## Finding the strain along [100] under uniaxial stress that gives RuO4 (C2/c) a chosen volume per atom

This example asks at which strain along [100] under uniaxial stress the volume per atom of RuO4 (C2/c) equals 14.680 Å³, to within 0.010 Å³. We answer it by calculations in VASP 6.6.1 with r2SCAN+D3(BJ). Calculations are available only at the following settings: -1.5, -0.75, 0, +0.75 and +1.5 %.

The search begins at 0 %, where the result is 14.550 Å³. The value so far is too low. Since stretching a crystal usually gives it more volume, the next setting should lie on the side this indicates, so we try +1.5 %. It gives 14.675 Å³. This is within the tolerance of the target, so the search ends here.